At which share of Cd replaced by Hg does CdTe (zinc blende) have a Debye temperature of 146 K? We accept a deviation of 2 K. The calculations use PET-OMAD-S in UPET. The available settings are 0, 25, 50, 75 and 100 %. No other values can be used.

At 100 %, the first run gives 109 K. Our first run took an end setting. The value came out too low. So we can only move in one direction. We try 50 % and get 132 K.

A linear estimate from the last two runs gives about 20 %. The nearest setting available is 25 %. There we get 145 K. The result is within the tolerance. The search is done.